Which of the crystals that contain nitrogen has the wanted density?

Among 12 crystals that contain nitrogen, I look for one with a density of 3.6 g/cm³, allowing 0.4 g/cm³ either way. Each candidate is calculated separately with TM in VASP.

The mean atomic mass of each candidate is already known and is listed below.

```
candidate	structure	mean atomic mass (u)
Ta2WMoN4	Pmm2	87.2
Y3CuN	Pm-3m	68.9
ZrTaN2	Pmma	75.0
HfTa2NbN4	Pmm2	86.2
InN	rock salt	64.4
AlB2N3	Imm2	15.1
TaV2N3	R32	54.1
VMoN2	P-6m2	43.7
HfNbN2	Pmm2	74.9
MgTiN2	R-3m	25.0
AlN	wurtzite	20.5
YSc2InN4	Cmmm	43.7
```

I choose the next candidate using a trend from earlier results: in crystals that contain nitrogen, a higher mean atomic mass mostly comes with a higher density. First I calculate VMoN2, which gives 7.8 g/cm³. Since the value is too high, I choose a crystal with a lower mean atomic mass, namely AlB2N3 at 15.1 u. Its result is 3.5 g/cm³. The result for AlB2N3, 3.5 g/cm³, lies within the tolerance, so I stop here.